We determine the strain along [001] under uniaxial stress at which the uniaxial stress of FeSe2 (Pnnm) reaches −2.0 GPa to within 0.4 GPa, using PET-OMat-S calculations performed with UPET. Runs could be performed exclusively at -2, -1, +1 and +2 %, and no intermediate settings were considered.

A first calculation is made at +1 %, giving 2.1 GPa.

The current value is too high. As more stretching needs more tensile stress, the appropriate next setting is −2 %, for which the calculation returned −4.3 GPa.

The straight line through the preceding two runs meets the target at roughly −0.9 %. At the nearest available setting, −1 %, the result is −2.1 GPa.

With this result inside the tolerance, the search is complete after three runs in total.

For reference, the complete sequence of runs is given in the following table.

| strain (%) | uniaxial stress (GPa) |
|---|---|
| 1 | 2.1 |
| −2 | −4.3 |
| −1 | −2.1 |